The pressure needed for a target density in Pt (fcc)

We want the pressure at which Pt (fcc) has a density of 21.83 g/cm³, to within 0.02 g/cm³. To find it we run EAM in LAMMPS at several settings. The setup allows runs at 0, 1.5, 3, 4.5 and 6 GPa and at nothing in between.

We start at 6 GPa and get 21.95 g/cm³. The value so far is too high. Since pressure raises the density, the next setting to try is 3 GPa, which gives 21.73 g/cm³. Drawing a straight line through the last two points puts the target near 4.4 GPa. So we go to 4.5 GPa, which gives 21.84 g/cm³. That is within the tolerance, so the search ends here.

For reference, here are all the runs from this entry, in the order they were done.

```json
[
  {"pressure (GPa)": 6, "density (g/cm³)": 21.95},
  {"pressure (GPa)": 3, "density (g/cm³)": 21.73},
  {"pressure (GPa)": 4.5, "density (g/cm³)": 21.84}
]
```